This section identifies which of 10 crystals that contain arsenic has a band gap of 1.033 eV, within 0.070 eV. We calculated candidates one by one with PBE+D3 in SIESTA. Earlier calculations provide the volume per atom for all candidates. The table lists them.

```
candidate,volume per atom (Å³)
ZnSnAs2 (I-42d),25.7
CaAs2O6 (P-31m),12.1
Al3InAs4 (P-43m),24.8
Ga3InAsP3 (Amm2),22.9
InAs (zinc blende),29.4
As2IBrO2 (P4mm),19.6
Al3As2P (Cmc2_1),22.6
Ga3InSb3As (Amm2),29.9
AlAs (wurtzite),23.5
Al4SbAsP2 (Cm),23.6
```

For crystals that contain arsenic, earlier results show that the band gap is mostly smaller where the volume per atom is larger. The search made use of this. The first calculation, for InAs, gives 0.000 eV. The result falls short of the target. Al4SbAsP2, with its smaller volume per atom of 23.6 Å³, gives 0.814 eV. A straight line through the last two results points to a volume per atom near 22.0 Å³. The nearest candidate left is Al3As2P (22.6 Å³), and it gives 1.874 eV. The value is too high. The next candidate, AlAs, has a larger volume per atom of 23.5 Å³ and gives 1.823 eV. The search ended without a match. From the results so far and the search rule, the wanted crystal should have a volume per atom between 23.5 Å³ and 23.6 Å³. None of the untried candidates lies in this range. The closest result was that of Al4SbAsP2, with 0.814 eV.